Here, 11 crystals of three elements are candidates, and the task is to find one whose band gap is 1.840 eV, within 0.200 eV. Band gap is calculated for each in turn with HSE06 in VASP 6.6.1. Structures used here come from an earlier relaxation with PBEsol.

Known values of mean atomic mass for all candidates are as follows.

| candidate | mean atomic mass (u) |
|---|---|
| Al5InAs6 (Cm) | 58 |
| Zr3HfSe8 (P1) | 90 |
| RuAsP (Pmn2_1) | 69 |
| RbMnF3 (cubic perovskite) | 39 |
| MgMnTe2 (P-4m2) | 84 |
| MgSnO3 (R-3) | 38 |
| ZrCdO3 (R32) | 50 |
| SrCd2P2 (P-3m1) | 75 |
| HfTiO4 (Pmn2_1) | 48 |
| Cd3HgS4 (P-43m) | 83 |
| YScN2 (P2/m) | 40 |

For crystals of three elements, earlier results indicate that the band gap is mostly smaller where the mean atomic mass is higher, which informs the choice of candidate.

The first candidate is ZrCdO3, with a band gap of 4.085 eV. SrCd2P2 follows, as its mean atomic mass of 75 u is higher and the last result was too high. The result is 1.662 eV. The search is complete, since this crystal's result is within the tolerance.